The biaxial strain in the (11-20) plane at which LaAlO3 (R-3c) reaches a target density

We want to find the biaxial strain in the (11-20) plane at which the density of LaAlO3 (R-3c) reaches 6.295 g/cm³, within 0.010 g/cm³. We answer this with calculations using PET-OMat-S in UPET. The runs are limited to 0, +1, +2 and +3 %.

The first result, at 0 %, is 6.377 g/cm³.

It is known that stretching a crystal usually lowers its density. The current value is too high, so the next setting was +1 %. This run gave 6.296 g/cm³.

This is within the tolerance, and the search is finished.